The aim is to find, among 14 chlorine-doped crystals, one with a change in volume per atom of 2.11 %, within 0.20 %. Candidates are calculated one at a time with r2SCAN in VASP 6.6.1.

Each candidate's distance to the site's neighbours, known from earlier calculations, is given in the following table.

```
candidate,crystal structure,defect,mean distance to neighbours (Å)
Hf4C3N,R-3m,"Cl-doped, cell of 32 atoms",2.491
Zn6TeSe3S2,Pm,"Cl-doped, cell of 24 atoms",2.596
W2C,P-31m,"Cl-doped, cell of 27 atoms",2.364
SnPb2Se3,P-3m1,"Cl-doped, cell of 24 atoms",3.156
ZnCd4Se2S3,R3m,"Cl-doped, cell of 30 atoms",2.788
In2SiGeO7,Cm,"Cl-doped, cell of 33 atoms",2.202
HfTaB2,P4/mmm,"Cl-doped, cell of 32 atoms",2.476
Mg4HgS5,R3m,"Cl-doped, cell of 30 atoms",2.800
Mg2ZnCdS4,R3m,"Cl-doped, cell of 32 atoms",2.766
PdTe,NiAs type,"Cl-doped, cell of 32 atoms",2.901
Sc2SeO2,I4/mmm,"Cl-doped, cell of 25 atoms",3.342
In2TeSe,R-3m,"Cl-doped, cell of 28 atoms",3.110
HfTiO4,P-42_1m,"Cl-doped, cell of 24 atoms",2.456
KB6,Pm-3m,"Cl-doped, cell of 28 atoms",2.298
```

Earlier results for chlorine-doped crystals show that those with a larger distance to the site's neighbours mostly have a smaller change in volume per atom, and this guides the choice.

Cl-doped HfTiO4 is the first candidate. Its change in volume per atom is 5.11 %. Since the result is too high, Cl-doped PdTe is chosen for its larger distance to the site's neighbours (2.901 Å). It gives −0.55 %. A straight line through the last two results puts the target at a distance to the site's neighbours of about 2.692 Å. Of those left, Cl-doped Mg2ZnCdS4 comes nearest (2.766 Å), and it gives 1.11 %. Using a straight line through the last two results, the target distance to the site's neighbours is about 2.685 Å. Among the remaining candidates Cl-doped Zn6TeSe3S2 is closest, at 2.596 Å, and yields 1.60 %. Cl-doped Hf4C3N follows, as its distance to the site's neighbours of 2.491 Å is smaller and the last result was too low. The result is 2.09 %. The search is complete, since this crystal's result is within the tolerance.